The question considered here is which biaxial strain in the (0001) plane brings the mean nearest-neighbour distance of HfTi2W3N6 (P3m1) to 2.1758 Å, to within 0.0020 Å. It is answered by calculations in Quantum ESPRESSO with PBEsol. Runs were possible at -2, -1, 0, +1 and +2 % only, and the discussion below is confined to these settings.

At 0 %, the initial calculation yields a value of 2.1601 Å. At +1 %, the calculation gives 2.1684 Å. This setting was selected because the preceding value was too low and because stretching a crystal usually moves its atoms apart. A linear estimate based on the last two runs places the target near +1.9 %. The closest setting that can be used is +2 %, and there the result is 2.1770 Å. As this value is within the tolerance of the target, the search is concluded, having required three runs in total.

The table that follows records each run in turn, from the first to the last.

```
strain (%)  mean nearest-neighbour distance (Å)
0                                        2.1601
1                                        2.1684
2                                        2.1770
```